### Finding the strain along [1-100] under uniaxial stress that gives CoNi2RuSi8 (R-3m) a target volume per atom

The question here is which strain along [1-100] under uniaxial stress brings the volume per atom of CoNi2RuSi8 (R-3m) to 13.12 Å³ within 0.01 Å³, and we address it with PBEsol in the unnamed plane-wave code. Only the settings -3, -2, -1 and 0 % were available for the calculations, and any answer must be drawn from them.

At 0 %, the initial run gives 13.25 Å³.

The value so far was too high. Because stretching a crystal usually gives it more volume, the next run used −1 %, which gave 13.21 Å³.

Following a linear estimate of about −3.3 % from the last two runs, we take the closest available setting, −3 %, which gives 13.12 Å³.

The value is therefore acceptable, and the search concludes after three runs in total.